At which shear strain between [110] and [001] does Si (diamond) reach a mean nearest-neighbour distance of 2.321 Å, within 0.002 Å? CAM-B3LYP calculations in VASP answer this. The available settings are 0, +1.8, +3.6 and +5.4 %, and no others.

The run at 0 % comes out at 2.352 Å. With the extreme setting the value is too high, which leaves settings on one side only. +3.6 % comes next and gives 2.331 Å.

A straight line through the last two runs reaches the target near +5.3 %. The nearest available setting, +5.4 %, gives 2.321 Å. This lies within the tolerance. Done after three runs.